In this part I wanted to find out at which biaxial strain in the (001) plane the mean nearest-neighbour distance of BaSrZr2O6 (Fm-3m) reaches 2.1946 Å, within 0.0020 Å. To answer this I ran calculations with LDA in Quantum ESPRESSO 7.5. Runs were possible only at -2.4, -1.6, -0.8 and 0 %, so I had to choose from these values.

I began with a run at 0 %, which gave 2.2341 Å. Because stretching a crystal usually moves its atoms apart, and my value was too high, I tried -0.8 % next and obtained 2.2212 Å. I drew a straight line through my last two results, which crosses the target near -2.45 %. The nearest setting available was -2.4 %, giving 2.1954 Å. Because this result is within the tolerance of the target, I did not need any further runs.

All of the runs from this section are summarised below in the order they were made.

```json
[
  {"strain (%)": 0, "mean nearest-neighbour distance (Å)": 2.2341},
  {"strain (%)": -0.8, "mean nearest-neighbour distance (Å)": 2.2212},
  {"strain (%)": -2.4, "mean nearest-neighbour distance (Å)": 2.1954}
]
```